### Searching among crystals that contain oxygen for a given minimum direct gap

Among 8 crystals that contain oxygen, we look for one whose minimum direct gap is 5.7 eV, to within 0.2 eV. Each candidate is calculated in turn with r2SCAN, using GPAW. The following table gives, for each candidate, the mean nearest-neighbour distance obtained in earlier calculations.

```
candidate         mean nearest-neighbour distance (Å)
Ba3PtO4 (I4/mmm)                               2.3144
ZrSi2O6 (C2)                                   1.6608
CoSnO3 (R-3)                                   2.0355
TiSiO4 (F-43m)                                 1.6553
CsKHfH6O6 (R3)                                 1.3002
TiGeO4 (Cmmm)                                  1.9089
LiBiO3 (R-3c)                                  1.9598
SiGe3O8 (P2/m)                                 1.8374
```

The choice is guided by what earlier results show for crystals that contain oxygen: a larger mean nearest-neighbour distance usually comes with a smaller minimum direct gap.

The search starts with Ba3PtO4. Its minimum direct gap is 2.1 eV. The value falls short, so we pick SiGe3O8, whose mean nearest-neighbour distance is smaller at 1.8374 Å. It yields 3.0 eV. This is too low, so the next candidate should have a smaller mean nearest-neighbour distance: CsKHfH6O6, with a mean nearest-neighbour distance of 1.3002 Å. It gives 5.7 eV. The result meets the target of 5.7 eV within the tolerance, and this crystal is the one sought.